Calculations with PBEsol in the unnamed plane-wave code were used to find the pressure at which TiAlW (P-6m2) has a volume per atom of 14.920 Å³, within 0.030 Å³. The answer has to be looked for among 0, 2.5, 5 and 7.5 GPa, since runs are possible at these settings only.

The search was started at 2.5 GPa, where 15.317 Å³ was obtained. Because the result so far was too high and pressure lowers the volume per atom, 7.5 GPa was chosen next. It gave 14.919 Å³. The tolerance is met by this value, so the search was concluded. Exactly 14.920 Å³ would be obtained at about 7.49 GPa, as estimated by interpolation between the runs.